The aim was to find the share of Si replaced by Ge at which the effective hole mass of Si2As2O (Cmc2_1) reached 0.37 mₑ within 0.01 mₑ. This was determined from PBEsol calculations in Quantum ESPRESSO. The grid of settings comprised 25, 50, 75 and 100 % only.

The first run, at 75 %, gave 0.43 mₑ. The value was too high. To establish which way to proceed, a second run was carried out at 100 %, with the result 0.38 mₑ. The result met the target of 0.37 mₑ within the tolerance, so no further runs were made.